# Choosing among crystals that contain aluminium to match a set volume per atom

This page records a search among 11 crystals that contain aluminium for a volume per atom of 15.194 Å³, with a tolerance of 0.600 Å³. Each candidate is calculated in turn with SevenNet-l3i5 in SevenNet. The mean atomic mass of all candidates is already available, as shown in the following table.

\begin{tabular}{lrr}
\hline
candidate & structure & mean atomic mass (u) \\
\hline
Al4CuRh & I422 & 45.73 \\
AlIn2Sb3 & P-3m1 & 103.65 \\
Sc4AlInN6 & C2/m & 33.81 \\
Al2Ga3As5 & Cm & 63.77 \\
AlCo2Ag2Bi & P3m1 & 94.93 \\
GaAlSb2 & P3m1 & 85.06 \\
AlCoO3 & cubic perovskite & 26.78 \\
Al3InN4 & P3m1 & 31.47 \\
AlGa2As3 & Imm2 & 65.20 \\
TaAlPb2O6 & Amm2 & 71.83 \\
Al2Pt9Ge & P-3m1 & 156.86 \\
\hline
\end{tabular}

Earlier results for crystals that contain aluminium show that those with a higher mean atomic mass mostly have a larger volume per atom, which guides the choice.

For GaAlSb2, the first candidate, the calculated volume per atom is 30.031 Å³. Since the value is too high, a crystal with a lower mean atomic mass comes next. That is AlCoO3, at 26.78 u, and it yields 9.522 Å³. From a straight line through the last two results, the mean atomic mass we want is about 42.90 u. The nearest remaining candidate is Al4CuRh (45.73 u), giving 15.182 Å³. That matches the target of 15.194 Å³, and the search stops after three runs.